# Finding the share of Cd replaced by Hg that gives Cd2PbTe2Se (Cm) a chosen density

This section finds the share of Cd replaced by Hg at which Cd2PbTe2Se (Cm) has a density of 6.87 g/cm³, within 0.06 g/cm³. The runs use PET-MAD-S 1.6 in UPET. The available runs are limited to 0, 25, 50, 75 and 100 %.

At 100 %, the first run gives 7.68 g/cm³.

Too high a result at the end of the range leaves only one direction open. The first run gave such a result. The next run therefore uses 50 %. It yields 6.98 g/cm³.

The direction was right, but the step was too small. A run further on, at 25 %, gives 6.68 g/cm³.

The search ends without a match. 25 % and 50 % are adjacent settings, and their results bracket 6.87 g/cm³. Neither is close enough. 50 % comes closest, at 6.98 g/cm³. Between the two, a straight line crosses 6.87 g/cm³ at about 41 %.

For reference, the runs are listed below in the order in which they were made.

| share replaced (%) | density (g/cm³) |
|---|---|
| 100 | 7.68 |
| 50 | 6.98 |
| 25 | 6.68 |